Finding the right biaxial strain in the (001) plane for the mean nearest-neighbour distance of AlNiF5 (Immm)

To find the biaxial strain in the (001) plane at which AlNiF5 (Immm) has a mean nearest-neighbour distance of 1.821 Å (within 0.001 Å), I did a series of PBEsol runs with VASP. The set-up only allows runs at -1.6, -0.8, 0, +0.8 and +1.6 %, so I can't check any intermediate values.

At 0 %, the starting point, the result was 1.810 Å.

So far the value had come out too low. As stretching a crystal usually moves its atoms apart, the sensible next step was +0.8 %, and that run gave 1.815 Å.

Fitting a straight line to the last two runs points to about +1.76 %. The run at +1.6 %, as close to that as the settings allow, gave 1.821 Å.

That falls within the tolerance, so no further runs were needed.